Calculations with SevenNet-l3i5 in SevenNet are used to find out at which pressure the lattice parameter c of GeTe (R3m) equals 10.279 Å, to within 0.040 Å. Runs are available only at the following settings: 0, 1, 2 and 4 GPa.

The search starts at 0 GPa, where the result is 11.099 Å. A result that is too high can be corrected with a known relation, namely that pressure usually shortens the lattice parameters. Following it, the search continues at 1 GPa, which gives 10.809 Å. The last two results define a straight line that reaches the target at about 2.8 GPa. Since the closest setting available is 2 GPa, the next run uses it and gives 10.588 Å. A straight line through the last two runs reaches the target at about 3.4 GPa. The nearest available setting is 4 GPa, which gives 10.255 Å. The search is complete after four runs, because this value is within the tolerance.